# Which of the crystals that contain germanium meets a target minimum direct gap?

The aim is to identify, from 14 crystals that contain germanium, a crystal whose minimum direct gap equals 0.92 eV with a tolerance of 0.10 eV. Candidates are calculated one after another with r2SCAN+rVV10 in VASP 6.6.1.

Known values of the mean atomic mass for all candidates are summarised as follows.

| candidate | structure | mean atomic mass (u) |
|---|---|---|
| InGeBi3Se7 | P3m1 | 113.9 |
| GeSnPb2F8 | P4mm | 63.1 |
| InGeTe3 | P-31m | 114.0 |
| GeBi2Sb2S7 | P3m1 | 79.9 |
| ZrGeO4 | I-4m2 | 38.0 |
| GeBiSbSe4 | R3m | 102.8 |
| CdGeO2 | P4/nmm | 54.3 |
| SiGe3 | P-3m1 | 61.5 |
| GeSb2Te2S2 | R3m | 90.8 |
| GeBi2Sb2Te7 | P3m1 | 135.6 |
| GePbC2 | P-6m2 | 76.0 |
| GePbO2 | P4mm | 78.0 |
| GeTe | R3m | 100.1 |
| GeH2 | P2_12_12_1 | 24.9 |

The choice of candidates is guided by the observation, from earlier results for crystals that contain germanium, that a higher mean atomic mass tends to coincide with a smaller minimum direct gap.

GeH2 is calculated first and gives 1.60 eV.

As this exceeds the target, a crystal with a higher mean atomic mass is chosen next: ZrGeO4, with 38.0 u, which gives 3.98 eV.

ZrGeO4 does not follow the expected trend, as its result lies further from the target. Evidently the mean atomic mass is not decisive on its own, and further candidates are calculated. Since the result lies above the target, the next candidate should have a higher mean atomic mass. The choice is InGeTe3 (114.0 u), giving 0.96 eV.

This crystal therefore meets the criterion of 0.92 eV, and the search concludes after three runs.